## The biaxial strain in the (100) plane at which Fe2BiSbO6 (Cm) reaches a given mean nearest-neighbour distance

This part of the data set asks at which biaxial strain in the (100) plane the mean nearest-neighbour distance of Fe2BiSbO6 (Cm) reaches 1.968 Å, within 0.001 Å. The answer comes from calculations with SevenNet-0 in SevenNet. Calculations exist at -2, -1, 0, +1 and +2 %. Settings in between were not run.

The first run, at +1 %, gives 1.979 Å. So far the value is too high. It is known that stretching a crystal usually moves its atoms apart. This points to 0 % as the next setting, and the run there gives 1.976 Å.

Drawing a straight line through the last two results puts the target near -2.7 %. The closest setting that can be used is -2 %, and it gives 1.968 Å. This meets the target of 1.968 Å within the tolerance. The search took three runs in total.